The question here is which of 8 crystals that contain rubidium has a bulk modulus of 17.63 GPa, within 1.00 GPa, where the bulk modulus is calculated with PET-MAD-S 1.6+D3(BJ) in UPET 0.3.1 one candidate at a time.

The table below collects the volume per atom for every candidate, taken from earlier calculations.

```
candidate,volume per atom (Å³)
Rb5KF6 (C2/m),21.29
Rb8SeS3 (Pm-3m),38.96
RbLaF4 (R-3m),18.72
CsRbTiF6 (P3m1),16.87
Rb4B4Se5S7 (P1),23.91
Rb2KF3 (C2/c),20.75
Rb2CaZnF6 (P4/mmm),15.60
Rb8Se3S (Pm-3m),41.06
```

Among crystals that contain rubidium, a larger volume per atom has mostly gone together with a lower bulk modulus in earlier results. We use this to choose the next candidate. Starting with Rb8Se3S, the bulk modulus is 16.47 GPa. Below target. The next choice is Rb8SeS3, with a smaller volume per atom of 38.96 Å³. Its result is 18.03 GPa. This crystal therefore fulfils the search, which ends after two runs.